# Search among sheets that contain selenium for a target effective hole mass

Which of 10 sheets that contain selenium has an effective hole mass of 0.68 mₑ, within 0.06 mₑ? The effective hole mass is calculated with rev-vdW-DF2 in VASP 6.6.1, one candidate at a time.

Earlier calculations give the minimum direct gap for each candidate, as listed below.

| candidate | form | minimum direct gap (eV) |
|---|---|---|
| Mo4Se7S | single layer | 1.5 |
| PdSeO3 | 2 layers | 1.2 |
| GeSn2Se3S3 | 2 layers | 0.4 |
| W2TeSe2S | 2 layers | 0.8 |
| In4Te2SeS | single layer | 0.9 |
| HfSn2SeS5 | 2 layers | 1.1 |
| ZnSnSeS | 3 layers | 1.2 |
| InSe | single layer | 1.6 |
| Ge5Sn3Se5S3 | 2 layers | 0.8 |
| HfSeS | 2 layers | 0.6 |

The choice is guided by earlier results for sheets that contain selenium: those with a larger minimum direct gap mostly have a larger effective hole mass.

First, HfSeS is calculated, giving 0.19 mₑ.

W2TeSe2S follows, as its minimum direct gap of 0.8 eV is larger and the last result was too low. The result is 0.52 mₑ.

From a linear estimate through the last two results, the target lies near a minimum direct gap of 0.9 eV. The closest remaining candidate is In4Te2SeS, at 0.9 eV, giving 0.21 mₑ.

With In4Te2SeS, the result moved away from the target, against expectation from minimum direct gap. Other factors play a part, and the search goes on. HfSn2SeS5 follows, as its minimum direct gap of 1.1 eV is larger and the last result was too low. The result is 0.38 mₑ.

The last two results, joined by a straight line, suggest a minimum direct gap near 1.5 eV. Next is Mo4Se7S (1.5 eV), the closest remaining, with 0.66 mₑ.

This matches the target of 0.68 mₑ within the tolerance, and after five runs the crystal sought has been found.